Calculations with PBE, performed in VASP 6.6.1, are used to locate the biaxial strain in the (001) plane at which Ti2TaVSi4 (Pmm2) has a mean nearest-neighbour distance of 2.6269 Å, within 0.0010 Å. Calculations are available only at the following settings: 0, +0.5, +1 and +1.5 %.

An initial run is made at 0 %, and it gives 2.6206 Å.

It is well established that stretching a crystal usually moves its atoms apart. As the current result was too low, the setting +0.5 % was the sensible next choice, and it returned 2.6273 Å. With this result inside the tolerance, the search is complete after two runs.